Which of 11 sheets that contain chlorine has a work function of 4.971 eV, within 0.070 eV? The work function is calculated with PBEsol in VASP, one candidate at a time. For each candidate the mean nearest-neighbour distance is already known from earlier calculations:

| candidate | mean nearest-neighbour distance (Å) |
|---|---|
| MgFeBr3Cl | 2.536 |
| Sc4CCl4O | 2.374 |
| TiCl3 | 2.395 |
| VFeCl6 | 2.329 |
| CrRuCl6 | 2.327 |
| MgFeI3Cl | 2.651 |
| ZrHfSb2ICl | 2.717 |
| TiClO | 2.125 |
| NiClO | 2.018 |
| CoBrCl | 2.431 |
| Ta3Cl8 | 2.456 |

Among sheets that contain chlorine, a larger mean nearest-neighbour distance mostly goes with a smaller work function, according to earlier results. We use this to choose the next candidate. We begin with TiClO. Its work function comes out as 5.156 eV. To bring the value down, we pick a crystal whose mean nearest-neighbour distance is larger: CrRuCl6, at 2.327 Å. The result is 5.999 eV. This runs against the rule of thumb: CrRuCl6 takes us further from the target. Other factors besides the mean nearest-neighbour distance play a part, so the search goes on. Since the value is too high, we choose MgFeI3Cl, whose mean nearest-neighbour distance is larger, at 2.651 Å. Its result is 4.954 eV. This is the crystal we were looking for, so the search ends here.